# Screening crystals that contain zinc for their mean nearest-neighbour distance

Using AM05 in SIESTA 5.4.2, we calculate the mean nearest-neighbour distance of 13 crystals that contain zinc one by one until a value of 2.420 Å, within 0.040 Å, is found. As a guide, the following table lists the known mean atomic mass of each candidate.

| candidate | mean atomic mass (u) |
|---|---|
| ZnO2 (Pa-3) | 32.46 |
| ZnBe3SeO3 (Pm) | 27.42 |
| ZnCd3Se4 (Cmmm) | 89.81 |
| Zn3CdS4 (P-43m) | 54.60 |
| Mg2ZnCdO4 (P4/mmm) | 36.30 |
| Mg3ZnSn2O8 (R-3m) | 35.98 |
| ZnHg2Te3 (P3m1) | 141.56 |
| ZnAu (CsCl type) | 131.18 |
| Zn5TeSe2S2 (I-4m2) | 67.66 |
| Zn5CdTe6 (P31m) | 100.41 |
| ZnCu2Ge (Heusler) | 66.28 |
| Zn3Te2Se (P-3m1) | 88.39 |
| Zn3AsP (Cmme) | 60.41 |

The search is guided by a trend seen in earlier results for crystals that contain zinc, namely that those with a higher mean atomic mass mostly also have a larger mean nearest-neighbour distance.

1. For ZnBe3SeO3, the first candidate, the calculation yields 1.740 Å.
2. This is too low, so the next candidate should have a higher mean atomic mass. We take Zn5CdTe6, with a mean atomic mass of 100.41 u, and obtain 2.672 Å.
3. Drawing a straight line through the last two results, we expect the target near a mean atomic mass of 80.67 u. The closest remaining candidate is Zn3Te2Se (88.39 u), which yields 2.731 Å.
4. Contrary to the rule of thumb, Zn3Te2Se takes us further from the target. The mean atomic mass evidently does not decide the matter alone, and we continue. We are above the target, so a crystal with a lower mean atomic mass comes next. For Zn3AsP, with 60.41 u, the value is 2.457 Å.

This value lies within the tolerance of the target, so this crystal is the one we were looking for.